To find out which biaxial strain in the (001) plane gives TaNb5Al4Mo6 (C2) a mean nearest-neighbour distance of 2.5544 Å, within 0.0030 Å, we carry out a series of r2SCAN calculations in VASP. Calculations are available only at the following settings: -2.4, -1.2, 0, +1.2 and +2.4 %.

A first calculation at 0 % yields 2.5969 Å. The value so far is too high. Since stretching a crystal usually moves its atoms apart, the next setting to try is -1.2 %, which gives 2.5748 Å. Following a straight line through the previous two results leads to about -2.3 %, so the next run is at -2.4 %. It gives 2.5536 Å. That is close enough to the target of 2.5544 Å, and the search stops.